## Finding the biaxial strain in the (0001) plane that gives Hg2SeS (P3m1) the wanted in-plane stress

Here the target is an in-plane stress of -1.2 GPa for Hg2SeS (P3m1), within 0.2 GPa, and the quantity we vary is the biaxial strain in the (0001) plane. Calculations are done with PBEsol in Quantum ESPRESSO. Keep in mind that calculations are available only at -2.4, -1.2, +1.2 and +2.4 %, so the answer has to be one of these settings.

Starting at -2.4 %, we find -2.1 GPa. So far the result is too low. Recall that more stretching needs more tensile stress. Following that, we try -1.2 % next and obtain -1.1 GPa. The target is met within the tolerance, and the search is complete.